The question is at which biaxial strain in the (0001) plane the volume per atom of ZnS (wurtzite) reaches 19.48 Å³, to within 0.03 Å³. We answer it by calculation with PBE in GPAW 26.7.0. It is worth stating the constraint explicitly: the only settings available for runs are -2.4, -1.6, -0.8 and 0 %.

The first calculation is done at -1.6 %. It gives 19.69 Å³. The value so far is too high. Since stretching a crystal usually gives it more volume, the next setting should lie on the side this indicates, and so we take -2.4 %, which gives 19.47 Å³. This is within the tolerance, and the search is complete after two runs.